# Screening crystals that contain indium for a chosen band gap

This search covers 11 crystals that contain indium. The target is a band gap of 1.9 eV, within 0.1 eV, and each candidate gets its own HSE06@PBE run in GPAW. The relaxed structures come from PBEsol.

Known values of the mean atomic mass for the candidates:

| candidate | mean atomic mass (u) |
|---|---|
| MgZnIn4O8 (F-43m) | 48.35 |
| MgInPO5 (P2_1/c) | 31.26 |
| NaInTeS (I2_12_12_1) | 74.37 |
| In2SbCl (Pmn2_1) | 96.71 |
| Ba2NbInO6 (P4/mmm) | 57.84 |
| YGaInN3 (Imm2) | 52.58 |
| Al2InAs2P (Cm) | 58.27 |
| Al3InO6 (R3) | 29.18 |
| Al3Ga2InN6 (P1) | 34.94 |
| YGaInN3 (C2/m) | 52.58 |
| AlIn3SbP3 (Aem2) | 73.27 |

Among crystals that contain indium, mean atomic mass and band gap mostly move in opposite directions: a higher mean atomic mass tends to mean a smaller band gap. This guides our choice. We calculate MgInPO5 first and get 4.6 eV. Too high. Next is AlIn3SbP3, whose mean atomic mass is higher, at 73.27 u. The result is 0.9 eV. From the last two results, a straight line gives about 61.92 u for the mean atomic mass. We take Al2InAs2P (58.27 u) and get 1.9 eV. This is the crystal we wanted. We stop here.